Goal: find the share of Na replaced by Li at which the Poisson's ratio of NaBr (rock salt) equals 0.2442 to within 0.0020. Method: PBEsol calculations in VASP 6.6.1. Runs can be done at 0, 25, 75 and 100 %, and at no other setting.

We start at 0 %. The result is 0.2631. The result of the first run, made at the edge of the range of settings, was above the target. This leaves settings on one side only. Of these, 25 % is run next, with the result 0.2593.

The target is not yet reached, but the direction is correct. The next setting is 75 %, which gives 0.2428. No further runs are needed, because this value is within the tolerance. In total, the search took three runs. If we interpolate between the runs, the setting for exactly 0.2442 is about 70.8 %.